Question: at which strain along [100] under uniaxial stress does PbGeO3 (Cm) reach a volume per atom of 14.41 Å³, to within 0.02 Å³? The answer comes from LDA calculations run in VASP. Keep in mind that results exist only at -2, -1, 0, +1 and +2 %.

A first calculation at 0 % comes out at 14.31 Å³.

So far the result is too low. We know that stretching a crystal usually gives it more volume, so the search moves to +1 %. That run gives 14.42 Å³.

This lands within the tolerance around the target of 14.41 Å³, so no further runs are needed.